This section searches 8 crystals of space group R-3m that contain iridium for an elastic constant C12 of 78 GPa within 4 GPa, calculating one candidate at a time with SevenNet-0 in SevenNet.

Values of the volume per atom are available for every candidate from prior calculations. They are given in the table.

| candidate | volume per atom (Å³) |
|---|---|
| Ca2Ir3O8 | 13.362 |
| Cu3Ir | 12.960 |
| Sr2Ir3O8 | 14.418 |
| Ni3Ir | 12.118 |
| CoIrRu2Si8 | 14.521 |
| Al4Ni2IrRu | 12.942 |
| Co2RhIr | 12.603 |
| Sc4Al2CuIr | 18.382 |

Earlier results for crystals of space group R-3m that contain iridium show that those with a larger volume per atom mostly have a lower elastic constant C12. This guides the choice of the next candidate.

For Ca2Ir3O8, the first candidate, the calculation gives 123 GPa. Being above the target, the result points to a crystal with a larger volume per atom. For CoIrRu2Si8, with 14.521 Å³, the calculation gives 159 GPa. Against the expected tendency, CoIrRu2Si8 lies further from the target than the previous candidate. The volume per atom is thus not the only factor, and the search goes on. Since the value is too high, the search moves to a larger volume per atom and takes Sc4Al2CuIr (18.382 Å³), which yields 76 GPa. The crystal thus meets the target of 78 GPa, and no further candidate is examined.